The question addressed here is what biaxial strain in the (001) plane gives CaS (rock salt) an in-plane stress of 2.22 GPa, to within 0.30 GPa. Each step is a calculation with PET-OMAD-S+D3(BJ), carried out in UPET 0.3.1. The available settings are limited to -1.5, -0.75, +0.75 and +1.5 %.

At −0.75 %, the starting point, the result is −1.33 GPa.

It is known that more stretching needs more tensile stress. As the value at this point was too low, +1.5 % was chosen next and returned 2.22 GPa. That lies close enough to 2.22 GPa, and the search stops after two runs.